For Rb2BrF (P4/mbm), the band gap should reach 3.609 eV, within 0.004 eV. The strain along [100] under uniaxial stress needed is found with PBE in the unnamed plane-wave code. Calculations are available only at -1, -0.5, 0, +0.5 and +1 %.

The first result, at 0 %, is 3.587 eV. The result lies below the target, and one run cannot tell which way to move. Trying +1 % gives 3.546 eV. By a straight line through the last two points the target lies at about -0.54 %. The run at -0.5 %, nearest to it, gives 3.607 eV. This meets the target of 3.609 eV within the tolerance after three runs.

For reference, the runs are listed below in the order they were made.

| strain (%) | band gap (eV) |
|---|---|
| 0 | 3.587 |
| 1 | 3.546 |
| -0.5 | 3.607 |